### The volume per atom of TiO2 (P6_222) and the share of Ti replaced by C needed to hit the target

To see where the volume per atom of TiO2 (P6_222) comes to 15.2 Å³ within 0.6 Å³, I varied the share of Ti replaced by C and calculated each case with PBE in VASP 6.6.1. The settings available to me are 0, 33.3, 66.7 and 100 %, and nothing in between.

I began with 100 %, which gave 8.3 Å³. The value from my first run was too low, and that run had used the last setting available in that direction. That left one side only, so I tried 33.3 % and got 15.4 Å³. This is close enough to 15.2 Å³, and the search ended with that run.